Using UPET at the PET-MAD-S 1.6 level, we calculate the maximum zone-centre phonon frequency without LO shift of 13 crystals that contain tungsten one at a time until a value of 729.18 cm⁻¹, within 20.00 cm⁻¹, is found.

The candidates are listed below together with their volume per atom, as obtained in earlier calculations.

```
candidate  structure  volume per atom (Å³)
Nb3WSi2           C2                15.761
TaW3            Cmmm                16.392
WGe2SnO8        Cmm2                10.609
Ta2NbWC4         R3m                10.958
VWCO             R3m                10.194
TaWCN         Pmn2_1                10.702
ReWMoS9         P3m1                26.273
Li6WSnS8       P-42m                27.319
W6Mo            C2/m                15.906
TaWMo2       Heusler                16.287
TaWMo3P5        P3m1                14.697
NbWSi4          F222                13.840
W4Si5Ge3          Cm                13.983
```

Earlier results for crystals that contain tungsten indicate that those with a larger volume per atom mostly have a lower maximum zone-centre phonon frequency without LO shift, and this trend guides the choice of candidates.

1. The first candidate, TaW3, gives a maximum zone-centre phonon frequency without LO shift of 189.49 cm⁻¹.
2. The result is below the target, so VWCO, with a smaller volume per atom of 10.194 Å³, is calculated next and gives 715.32 cm⁻¹.

Agreement with 729.18 cm⁻¹ is achieved within the tolerance, identifying this crystal as the one sought.